## Selecting from crystals with the Heusler structure by minimum optical phonon frequency

Among 11 crystals with the Heusler structure, one with a minimum optical phonon frequency within 6 cm⁻¹ of 114 cm⁻¹ is sought. Calculations with PET-OMAD-S in UPET 0.3.1 are run for one candidate at a time. Each candidate's mean nearest-neighbour distance comes from earlier calculations and is shown in the following table.

```
candidate	mean nearest-neighbour distance (Å)
LiGa2Ir	2.60
MgInNi2	2.64
LiCo2Ge	2.39
LiIn2Ir	2.79
TiInAg2	2.83
SrTlHg2	3.26
LiCd2Ru	2.76
ScAlAg2	2.82
ZrCdAg2	2.88
LiAl2Ir	2.59
Al2CdPd	2.76
```

Within crystals with the Heusler structure, earlier results point to a lower minimum optical phonon frequency for those with a larger mean nearest-neighbour distance, in most cases. This serves as a guide in the search.

A first calculation for SrTlHg2 yields a minimum optical phonon frequency of 60 cm⁻¹. Too low. The search turns to ZrCdAg2, whose mean nearest-neighbour distance of 2.88 Å is smaller, and finds 111 cm⁻¹. That makes it the crystal sought, and the search stops after two runs.